We look for the biaxial strain in the (001) plane at which the band gap of SiGeO4 (P2_1) reaches 4.14 eV, within 0.01 eV, using PBE in VASP 6.6.1. Only the settings -3, -1.5, 0, +1.5 and +3 % are available for runs.

At 0 %, the first result is 4.25 eV. That is too high, and one run does not show which way to go, so a second run follows at −1.5 %. It gives 4.29 eV. From a straight line through the two latest results, the target should lie near +4.1 %. The closest setting, +3 %, gives 4.14 eV. That is close enough to the target of 4.14 eV, and the search stops here.

Below is every run from this study, in chronological order.

```
strain (%)  band gap (eV)
0                    4.25
−1.5                 4.29
3                    4.14
```